# Matching a target maximum gap near the Fermi level within a set of arsenic-doped crystals

We have 10 arsenic-doped crystals and want the one with a maximum gap near the Fermi level of 0.951 eV, allowing 0.030 eV. The maximum gap near the Fermi level is calculated with PBE+D3(BJ) in GPAW for one candidate at a time. Earlier calculations give the change in volume per atom of each candidate, listed in the table below.

| candidate | crystal structure | defect | change in volume (%) |
|---|---|---|---|
| Ga2TeSe | P3m1 | As-doped, cell of 32 atoms | -2.3 |
| GaIn3Se2S2 | R3m | As-doped, cell of 32 atoms | -0.8 |
| W4Te3Se5 | P3m1 | As-doped, cell of 36 atoms | -1.1 |
| Ga2CS | R3m | As-doped, cell of 28 atoms | 0.8 |
| WMo3TeSe7 | Cm | As-doped, cell of 24 atoms | -1.1 |
| Se | P3_121 | As-doped, +3% biaxial strain in the (0001) plane, cell of 27 atoms | -1.0 |
| MoS2 | P6_3/mmc | As-doped, cell of 24 atoms | -0.5 |
| WS2 | P6_3/mmc | As-doped, cell of 24 atoms | -0.1 |
| WTeSe | P6_3mc | As-doped, cell of 24 atoms | -1.7 |
| WSe2 | P6_3/mmc | As-doped, cell of 24 atoms | -0.9 |

Among arsenic-doped crystals, earlier results show the maximum gap near the Fermi level mostly rising with the change in volume per atom: a larger change in volume per atom usually means a larger maximum gap near the Fermi level. This guides the search. First we calculate As-doped GaIn3Se2S2 and obtain 0.315 eV. The result is below the target. We therefore pick a crystal with a larger change in volume per atom, As-doped Ga2CS (0.8 %), and get 1.131 eV. The result is above the target. We therefore pick a crystal with a smaller change in volume per atom, As-doped WS2 (-0.1 %), and get 0.655 eV. The search ends here without a hit. The rule that guided it, combined with what we computed, points to a change in volume per atom somewhere from -0.1 % to 0.8 %. There is no untried candidate in that interval, so we stop. For the record, the closest result was the one for As-doped Ga2CS, at 1.131 eV.